Which biaxial strain in the (001) plane brings the density of HfTi2NbO8 (Pmmm) to 5.977 g/cm³? We accept results within 0.010 g/cm³. Each run is done with VASP at the r2SCAN level. Runs can be done at -1, 0, +1 and +2 % and nowhere else. Any answer has to come from one of these settings.

The first run, at 0 %, gives 6.067 g/cm³. So far the result is too high. From physics, stretching a crystal usually lowers its density. The next setting is chosen on the side this points to. +2 % gives 5.885 g/cm³. Drawing a straight line through the last two results gives about +1.0 %. The next run is at +1 %, the nearest option. The result is 5.975 g/cm³. This value is close enough to the target of 5.977 g/cm³. The search took three runs.